### Finding the pressure that gives HfN (rock salt) the wanted volume per atom

Using PBEsol in the unnamed plane-wave code, I search for the pressure at which the volume per atom of HfN (rock salt) equals 11.131 Å³, within 0.040 Å³. For this question, I am limited to 0, 5, 10 and 20 GPa.

I begin at 5 GPa, which gives 11.210 Å³. My result is too high at this point. Since pressure lowers the volume per atom, the next setting should be 20 GPa. It gives 10.720 Å³. I now know the target lies between the results at 5 GPa and 20 GPa. Trying 10 GPa, between those two, I get 11.034 Å³. Between the neighbouring settings 5 GPa and 10 GPa the result passes 11.131 Å³, but neither of them comes within the tolerance. Of the two, 5 GPa is closer, giving 11.210 Å³. If I draw a straight line between them, it meets the target at roughly 7.2 GPa.